Finding the biaxial strain in the (10-10) plane that gives K4TaAlCl12 (R-3m) a chosen volume per atom

For K4TaAlCl12 (R-3m), what biaxial strain in the (10-10) plane gives a volume per atom of 27.34 Å³ within 0.05 Å³? Calculations with PBEsol, done in GPAW 26.7.0, will tell us. Runs were not possible at arbitrary settings. We could use 0, +0.8, +1.6 and +2.4 % and no others.

The first run, at 0 %, gives 26.42 Å³. The result so far is too low. Since stretching a crystal usually gives it more volume, the next setting should lie on the side that corrects this, so we ran +0.8 %, which gave 26.71 Å³. Assuming the result changes linearly through the last two runs, the target lies at about +2.54 %. Using the nearest possible setting, +2.4 %, we obtain 27.34 Å³. This result meets the target within the tolerance, so we stopped the search at this point.

To see the runs side by side, the table below gives each of them in the order it was carried out.

```
strain (%)  volume per atom (Å³)
0                          26.42
0.8                        26.71
2.4                        27.34
```